Looking through single layers that contain tellurium for a given electron affinity

I used r2SCAN in GPAW 26.7.0 to find which of 10 single layers that contain tellurium reaches an electron affinity of 4.18 eV. The tolerance was 0.04 eV, and each run covered one candidate. I looked up the mean nearest-neighbour distance for each candidate in earlier calculations. The table below lists them.

| candidate | mean nearest-neighbour distance (Å) |
|---|---|
| Ga3TeSe2 | 2.47 |
| Bi2Te2Se | 3.06 |
| MnBi2Te4 | 3.00 |
| Al4GaInTe3Se3 | 2.52 |
| HfTeSe | 2.75 |
| Pt2SnTe6 | 2.71 |
| Sc2Te3 | 2.88 |
| InTe | 2.82 |
| Mo2TeSe3 | 2.56 |
| Pt2SnTe4S2 | 2.55 |

For single layers that contain tellurium, earlier results link the two properties. Those with a larger mean nearest-neighbour distance mostly have a larger electron affinity. I picked candidates on that basis.

1. The first candidate is Al4GaInTe3Se3. Its electron affinity comes out as 3.61 eV.
2. That is too low. So the next candidate has a larger mean nearest-neighbour distance: InTe, at 2.82 Å. It gives 3.73 eV.
3. The result is below the target. I moved to a crystal with a larger mean nearest-neighbour distance, Bi2Te2Se with 3.06 Å. It comes out at 4.53 eV.
4. From the last two runs, a linear estimate gives a mean nearest-neighbour distance of roughly 2.95 Å. MnBi2Te4 has 3.00 Å, the nearest of those left. The result is 4.00 eV.

The short answer is that the search found nothing. In total it took four runs. Based on what we computed and on the search rule, the mean nearest-neighbour distance we need lies between 3.00 Å and 3.06 Å. I went through the candidates we had not tried yet. None of them has a mean nearest-neighbour distance in that range. The best we got was 4.00 eV, for MnBi2Te4.